This search uses PBE in VASP to find out at which biaxial strain in the (100) plane the density of TiO2 (rutile) comes to 4.162 g/cm³, within 0.005 g/cm³. Runs can be done only at -1.5, -0.75, 0, +0.75 and +1.5 %, and at no other settings.

The search opens with a run at 0 %. The result is 4.139 g/cm³. The current value is too low. It is known that stretching a crystal usually lowers its density, so −0.75 % is the sensible next setting. It gives 4.164 g/cm³. That is within tolerance of the target, so the search stops here after two runs. By interpolation, the setting for exactly 4.162 g/cm³ would be about −0.690 %.